Which of 12 crystals that contain magnesium has a longitudinal speed of sound of 4.8 km/s, within 0.1 km/s? The longitudinal speed of sound is calculated with PET-MAD-S 1.6 in UPET, one candidate at a time.

The mean atomic mass of each candidate is already known:

| candidate | structure | mean atomic mass (u) |
|---|---|---|
| Mg5Zn3Se4S4 | Cm | 48 |
| MgAl | R-3m | 26 |
| MgAuF3 | cubic perovskite | 56 |
| MgIn4HgS8 | F-43m | 67 |
| CaMgS2 | Fd-3m | 32 |
| MgCu2SeS2 | I-4m2 | 49 |
| Mg5HgTe4Se2 | P3m1 | 83 |
| Mg2Cd4Te5Se | Pmm2 | 101 |
| Mg2InAgSe4 | I-42m | 73 |
| MgCuSe2 | P3m1 | 61 |
| MgHg4S5 | I-4 | 99 |
| MgZn3Te2Se2 | P3m1 | 79 |

Among crystals that contain magnesium, those with a higher mean atomic mass have mostly had a lower longitudinal speed of sound in earlier results, and the search uses this.

1. For MgAuF3, the first candidate, the longitudinal speed of sound is 4.5 km/s.
2. The result lies below the target, so MgCu2SeS2 is tried next, as its mean atomic mass is lower (49 u). It gives 4.8 km/s.

This is within the tolerance, and the search stops at this crystal after two runs.